The question here is simple: which pressure gives NbO2 (I4_1/amd) a lattice parameter c of 8.55 Å, to within 0.01 Å? We answer it step by step with PET-OMAD-S calculations in UPET. Each calculation has to use one of the settings listed here: 0, 3, 6 and 9 GPa.

Starting at 3 GPa, we obtain 8.63 Å. So far the value is too high. Since pressure usually shortens the lattice parameters, the next setting to try is 6 GPa, which gives 8.55 Å. At 6 GPa the result is 8.55 Å, which meets the target of 8.55 Å. It took two runs.